Finding the pressure that gives Cs2NaLaCl6 (P4/mmm) a target lattice parameter a

At which pressure does the lattice parameter a of Cs2NaLaCl6 (P4/mmm) come to 7.39 Å, within 0.03 Å? This was determined from r2SCAN calculations in VASP. It should be kept in mind that calculations are possible at 0, 2, 4, 6 and 8 GPa and at no other settings.

Starting at 2 GPa, the result is 7.53 Å. The value so far is too high. Since pressure usually shortens the lattice parameters, the next run uses 6 GPa, which gives 7.27 Å. A linear estimate from the last two runs puts the target at about 4.2 GPa. The closest setting available, 4 GPa, was used and gives 7.38 Å. That lies within the tolerance, and no further runs were needed.